**Ionisation energy among films with (100) faces**

We look for an ionisation energy of 5.9 eV, within 0.1 eV, among 10 films with (100) faces. Each candidate gets its own r2SCAN+D3(BJ) calculation in GPAW. The geometries used here were relaxed with PBE first. The band gap of every candidate has been calculated before. These values appear in the table.

```
candidate         crystal structure    film  band gap (eV)
Al2GaP2N(100)                 I-4m2   7.3 Å           1.26
Ga3Sb2P(100)                  I-4m2   8.5 Å           0.59
NaLiC2(100)                    Imm2   8.1 Å           4.00
Al2GaP3(100)                  I-4m2   7.8 Å           1.69
LiBeAs(100)                  P4/nmm   5.6 Å           0.78
Al3Ga2As3P2(100)               Imm2   8.0 Å           1.54
CuBiSCl2(100)                  Cmcm   8.0 Å           1.06
Al3AsP2(100)                 Pmn2_1   7.9 Å           1.66
SiGeN2O(100)                   P2_1   9.7 Å           3.32
Ga2O3(100)                     C2/m  12.1 Å           2.59
```

Among films with (100) faces, those with a larger band gap mostly have a higher ionisation energy. We use this trend to choose the next candidate.

First comes Ga2O3(100). The calculated ionisation energy is 7.4 eV. Too high. Next comes CuBiSCl2(100), whose band gap is smaller at 1.06 eV. Its result is 5.4 eV. A linear estimate from the last two results points to a band gap of about 1.44 eV. The closest candidate left is Al3Ga2As3P2(100), with 1.54 eV. Its result is 5.6 eV. The result is below the target, so we pick a crystal with a larger band gap. This is Al2GaP3(100), with 1.69 eV. It yields 5.9 eV. This crystal is the one we were looking for. The search ends after four runs.